Determination of the pressure giving a set volume per atom for BN (P6_3/mmc)

The pressure is sought at which the volume per atom of BN (P6_3/mmc) comes to 8.176 Å³, within 0.060 Å³. The volume per atom is calculated with LDA in GPAW 26.7.0. Runs can be made only at 0, 2, 4 and 8 GPa.

First run, at 4 GPa: 7.935 Å³.
Result so far: too low. Known relation: pressure lowers the volume per atom. Next setting accordingly: 0 GPa. Value: 8.652 Å³.
Estimate (straight line, last two runs): 2.7 GPa. Available setting closest to it: 2 GPa, with 8.218 Å³.
That meets the target of 8.176 Å³ within the tolerance, so no further run is needed.